**Which biaxial strain in the (0001) plane gives the wanted minimum direct gap for SnS2 (CdI2 type)**

To find the biaxial strain in the (0001) plane that gives SnS2 (CdI2 type) a minimum direct gap of 1.792 eV (within 0.020 eV), I ran VASP with LDA at several settings. Keep in mind that the settings are limited to -1, -0.5, 0, +0.5 and +1 %.

I started at 0 %. That gave 1.604 eV. That is too low. One run doesn't tell which way to go, so I ran a second one at +0.5 %. It gave 1.463 eV. From the last two runs, a linear estimate gives roughly −0.67 %. So I ran −0.5 %, the nearest setting. That gave 1.742 eV. The value moved the right way but didn't get there. So I pushed on to −1 %, which gave 1.788 eV. This lies within the tolerance of the target. The search took four runs.